### AuPt (WC type): choosing the biaxial strain in the (0001) plane to reach a target density

Using PBEsol in the unnamed plane-wave code, we look for the biaxial strain in the (0001) plane at which the density of AuPt (WC type) equals 20.058 g/cm³ to within 0.020 g/cm³. The choice is limited to 0, +0.75, +1.5 and +2.25 %. Runs at other settings are not possible.

Our starting point is 0 %, which gives 20.342 g/cm³. The result so far is too high, and stretching a crystal usually lowers its density. On that basis the search continues with +0.75 %, which returns 20.194 g/cm³. A linear estimate from the last two runs puts the target near +1.44 %. We run at +1.5 %, the closest setting available, and get 20.047 g/cm³. This meets the target of 20.058 g/cm³ within the tolerance, so no further runs are needed.